Finding the biaxial strain in the (10-10) plane that gives ZnCdO2 (R3m) a target maximum zone-centre phonon frequency without LO shift

This search looks for the biaxial strain in the (10-10) plane at which ZnCdO2 (R3m) reaches a maximum zone-centre phonon frequency without LO shift of 546.3 cm⁻¹, within 2.0 cm⁻¹. I ran the calculations with PET-MAD-S 1.6 in UPET. Calculations can be carried out at -1.5, 0, +1.5 and +3 % and at no other setting.

I began with a run at 0 %, which gave 550.7 cm⁻¹. With the value too high and only one run done, I chose -1.5 % as a probe. It gave 556.5 cm⁻¹.

A straight line through the last two runs reaches the target at about +1.1 %. The nearest available setting is +1.5 %, which gave 542.3 cm⁻¹. This search stops without a setting that meets the tolerance. The target of 546.3 cm⁻¹ falls between the results of the adjacent settings 0 % and +1.5 %, and neither is close enough. The best available is +1.5 %, which gave 542.3 cm⁻¹. A linear estimate between them places the target at about +0.8 %.